**Screening crystals that contain phosphorus by density**

Among 15 crystals that contain phosphorus, one with a density of 4.575 g/cm³ within 0.200 g/cm³ is the goal. We compute the density candidate by candidate with PBEsol in CP2K. The known mean atomic mass of the candidates is collected in the following table.

```
candidate             mean atomic mass (u)
Hf2TiP2O (I4/mmm)                     80.5
BaNiCuP2 (I-4m2)                      64.3
WPO4 (I4_1/a)                         46.5
Al3GaAs3P (Pm)                        50.8
B4PN3 (P-43m)                         14.5
MgIn4P4O (P-43m)                      62.3
Y5AlP6 (P-6m2)                        54.8
Ca6AsPCl6 (P4/mmm)                    39.9
Ti4P2C (P-62m)                        37.9
In5As4P (Imm2)                        90.5
Al8In2As5P5 (Cm)                      48.7
La4MgP4O (P-43m)                      72.0
NbFeP (half-Heusler)                  59.9
ScAlP2 (P4/mmm)                       33.5
AlIn2As2P (Imm2)                      72.9
```

The choice follows a trend from earlier results for crystals that contain phosphorus: those with a higher mean atomic mass mostly have a higher density. First in line is Hf2TiP2O, with a calculated density of 8.711 g/cm³. Too high, so we pick a crystal with a lower mean atomic mass. The choice is Ti4P2C, at 37.9 u, which gives 4.709 g/cm³. This matches the target of 4.575 g/cm³, and the search stops after two runs.